At which pressure does the change in volume per atom of LiV4BiO12 (P-1) come to −11.2 %, within 0.4 %? Calculations with CHGNet 0.3.0+D3(BJ), run in the chgnet package, are used to settle this. Calculations are limited to a fixed set of settings, namely 2.5, 5, 7.5 and 10 GPa.

At 2.5 GPa, the starting point, the result is −3.9 %. With the starting setting at the edge of what is available and its result above the target, the search can only proceed in one direction. It moves to 7.5 GPa, where the calculation returns −9.1 %. The linear estimate from the last two runs is about 9.5 GPa. Taking the nearest available setting, 10 GPa, the calculation gives −11.1 %. With this, the target of −11.2 % is met within the tolerance, and no further runs are needed.